We want to find the pressure at which Au (fcc) has a mean nearest-neighbour distance of 2.8738 Å, with a tolerance of 0.0010 Å. To do this, we run MS2 calculations in VASP at several settings. Runs were not possible at arbitrary settings. We could use 0, 1.5, 3, 4.5 and 6 GPa and no others.

We begin at 0 GPa and obtain 2.8813 Å. The result so far is too high. Since pressure usually brings the atoms closer together, the next setting should lie on the side that corrects this, so we ran 1.5 GPa, which gave 2.8735 Å. That is close enough to the target of 2.8738 Å, and no further runs were needed. In total the search took two runs. For exactly 2.8738 Å, interpolation between the runs points to roughly 1.44 GPa.